Films that contain gallium screened for a prescribed surface energy

A surface energy of 0.290 J/m², within 0.030 J/m², is the target of this search among 13 films that contain gallium. For each candidate, the surface energy is obtained from a separate LDA calculation in VASP. Values of mean nearest-neighbour distance from earlier calculations are given for each candidate in the following table.

| candidate | crystal structure | film | mean nearest-neighbour distance (Å) |
|---|---|---|---|
| AlGaPN(11-20) | P3m1 | 6.9 Å | 2.00 |
| GaIn2As3(100) | I-4m2 | 6.2 Å | 2.53 |
| GaTlSe2(100) | I4/mcm | 11.7 Å | 2.60 |
| Al2Ga2InP5(100) | Imm2 | 7.8 Å | 2.34 |
| GaAl3As4(010) | Cm | 8.0 Å | 2.41 |
| Ga2InSb3(100) | I-4m2 | 6.6 Å | 2.67 |
| ZnGaNiBi(11-20) | P3m1 | 8.1 Å | 2.42 |
| Ga2In2As3P(11-20) | R3m | 10.2 Å | 2.44 |
| GaInSb2(11-20) | P3m1 | 6.6 Å | 2.66 |
| GaInSbAs(11-20) | P3m1 | 6.4 Å | 2.54 |
| GaAlP2(11-20) | P3m1 | 11.5 Å | 2.32 |
| GaInTe2(11-20) | R-3m | 4.2 Å | 2.76 |
| Al2Ga2InAs5(010) | Imm2 | 8.1 Å | 2.44 |

For films that contain gallium, it is known from earlier results that a larger mean nearest-neighbour distance is mostly accompanied by a lower surface energy. This trend is used to select the next candidate.

1. A first calculation is made for GaAlP2(11-20), yielding 0.952 J/m².
2. The last result exceeds the target. A candidate with a larger mean nearest-neighbour distance is therefore calculated: GaInTe2(11-20) (2.76 Å), which yields 0.297 J/m².

With this result inside the tolerance, the crystal is identified as the one sought, after two runs.